Using SIESTA 5.4.2 and PBE, a series of runs was performed on Ta2O5 (I4/mmm) to locate the pressure at which its lattice parameter c equals 9.357 Å within 0.010 Å. Results can be obtained at 0, 2, 4 and 6 GPa, but not at intermediate or further settings.

The first run, at 0 GPa, gives 9.548 Å.

So far the value is too high. It is known that pressure usually shortens the lattice parameters. The search therefore continues with 4 GPa, and the result is 9.354 Å.

This value meets the target within the tolerance, and the search is therefore complete.